Among 13 crystals that contain calcium, one with a band gap of 2.2 eV (tolerance 0.1 eV) is sought. Candidates are calculated one after the other with PBEsol in the unnamed code. The following table lists the formation energy of each candidate, taken from earlier calculations.

```
candidate      structure  formation energy (eV/atom)
Ba2CaTi4PbO12       Fmm2                     −3.0000
Ca2Ti2S3O3          Fmm2                     −2.3804
Ca3InO             Pm-3m                     −1.4678
Ca2Ti2S5O           Fmm2                     −1.8157
Ca2CuCl2O2        I4/mmm                     −2.1327
CaTiS3            I4/mcm                     −1.5910
Ca2Ti2SO5           Fmm2                     −2.9474
Ca2Hf2S3O3          Fmm2                     −2.5575
CaTiO3            I4/mcm                     −3.2357
Ca2V2S3O3           Fmm2                     −1.9983
Ca2ZrSnO6           Pmm2                     −2.7273
CaF2                Pnma                     −3.9145
CaZrAl2O6            R32                     −3.1481
```

For crystals that contain calcium, previous results indicate that the band gap is mostly smaller where the formation energy is higher. This trend is used to choose candidates. For CaTiS3, the first crystal calculated, the result is 0.0 eV. This is too low, so a crystal with a lower formation energy is next: Ca2Ti2S3O3, whose formation energy is −2.3804 eV/atom. It gives 0.4 eV. The result lies below the target. We therefore move to a lower formation energy and calculate Ca2Ti2SO5 (−2.9474 eV/atom), which yields 2.3 eV. Since this is within the tolerance of the target, no further crystals need to be examined.